Target in-plane stress for CrW3C2N2 (Fmm2): a search over biaxial strain in the (001) plane

Using r2SCAN in the unnamed code, I look for the biaxial strain in the (001) plane at which CrW3C2N2 (Fmm2) reaches an in-plane stress of 21.152 GPa, within 2.000 GPa. Available settings: -2.4, -1.2, +1.2 and +2.4 %. Calculations at other settings are not possible.

Run one, at +1.2 %: 10.534 GPa. So far the result is too low. Because more stretching needs more tensile stress, the next run used +2.4 %. It gives 19.993 GPa. This meets the target within the tolerance, which ends the search after two runs.